## A target ionisation energy among films with (100) faces

An ionisation energy of 5.744 eV, within 0.100 eV, is sought among 12 films with (100) faces. Candidates are calculated one after another with HSE06@PBE in GPAW. The calculations used structures relaxed beforehand with PBEsol. Earlier calculations provide the band gap of all candidates. They are collected in the table below.

```
candidate       crystal structure                     film  band gap (eV)
SrBrF(100)                 P4/nmm                    6.3 Å          4.924
Al2B3N5(100)                   C2                    6.3 Å          4.700
MgSiO3(100)                     –  10 Å, Si at the surface          5.016
LiBiTeSe(100)              Pmn2_1                    6.7 Å          1.074
TaAlO4(100)                  C2/m                   17.4 Å          5.713
NbAlO4(100)                  C2/m                    5.8 Å          5.796
ZnCdHgTe3(100)               Imm2                    9.0 Å          1.823
ZnPbPF(100)                P4/nmm                    7.9 Å          1.796
PbCl2(100)                   Pnma                   15.1 Å          3.825
TaNbO5(100)                Pmn2_1                    9.6 Å          4.111
AlIn2P3(100)                I-4m2                    8.1 Å          1.947
In2O3(100)                   Pbcn                   15.9 Å          2.240
```

Earlier results for films with (100) faces show that those with a larger band gap mostly have a higher ionisation energy. This trend guided the choice of candidates.

The first calculation, for Al2B3N5(100), gives 6.618 eV. This lies above the target. A smaller band gap is needed. PbCl2(100) has 3.825 eV and gives 6.432 eV. This exceeds the target. In2O3(100) is chosen next, since its band gap of 2.240 eV is smaller. The result is 6.914 eV. In2O3(100) does not follow the rule of thumb. Its result lies further from the target. Other factors besides the band gap play a part. The search continues. Since the value is too high, LiBiTeSe(100) is chosen next for its smaller band gap of 1.074 eV. It yields 5.177 eV. A straight line through the two latest results points to a band gap near 1.455 eV. ZnPbPF(100) has a band gap of 1.796 eV, the closest among those left. The result is 5.087 eV. The result for ZnPbPF(100) moved away from the target. This goes against the rule of thumb. The band gap is not all that counts. The search continues. Since the value lies below the target, we choose a larger band gap and calculate AlIn2P3(100) (1.947 eV), which gives 5.763 eV. This crystal is the one sought. The search needed six runs in total.